This section follows a search for the thickness of a film with (010) faces at which the mean nearest-neighbour distance of TiGe2 (Fddd) equals 2.639 Å within 0.002 Å, using SevenNet-0 in SevenNet 0.13.0. Runs exist for 4.3, 6.4, 8.5 and 10.7 Å and for no other settings, so the question has to be answered on this grid.

The first run, at 6.4 Å, gives 2.625 Å.

Too low, then. To learn which way to go, a second run is made at 8.5 Å, and it gives 2.640 Å.

This result is close enough to the target of 2.639 Å, and the search stops after two runs.